**Screening crystals of space group P-6m2 that contain hafnium for a specified density of states near the Fermi level**

Target: a density of states near the Fermi level of 0.85 states/eV per atom ± 0.02 states/eV per atom. Candidates: 12 crystals of space group P-6m2 that contain hafnium. Method: PBE, Quantum ESPRESSO 7.5, one candidate per run.

For each candidate, the volume per atom is already available from previous calculations, as follows.

```
candidate,volume per atom (Å³)
HfTaNi6,12.6
Hf7Nb2,21.5
ZrHfNi6,13.1
HfTaN2,11.2
HfWC2,13.3
ZrHfN2,11.9
ZrHf3,22.7
HfGaAu,18.1
HfTiN2,10.7
MgHfHg6,22.2
HfNbN2,11.2
Hf4AlCdC2,17.3
```

Earlier results for crystals of space group P-6m2 that contain hafnium show that those with a larger volume per atom mostly have a higher density of states near the Fermi level. This guides the choice of candidates.

The first candidate is Hf4AlCdC2, and its density of states near the Fermi level comes out at 0.45 states/eV per atom. Since the value lies below the target, ZrHf3 is chosen for its larger volume per atom of 22.7 Å³. Its result is 0.84 states/eV per atom. This is the crystal that was sought, and the search ends.